The mean nearest-neighbour distance of Hf4P4C (I4/mmm) and the biaxial strain in the (001) plane that delivers it

We set out to find which biaxial strain in the (001) plane gives Hf4P4C (I4/mmm) a mean nearest-neighbour distance of 2.4196 Å, within 0.0020 Å, by calculating with PET-OMat-S in UPET. Only certain settings are open to the calculations here, namely -3.6, -2.4, -1.2 and 0 %.

The first run, at 0 %, gives 2.4384 Å. At this point the value is too high. It is well established that stretching a crystal usually moves its atoms apart, so -2.4 % is the sensible next step. It gives 2.4182 Å. That is within the tolerance, so the search stops here. If we interpolate between the runs, the setting for exactly 2.4196 Å is about -2.23 %.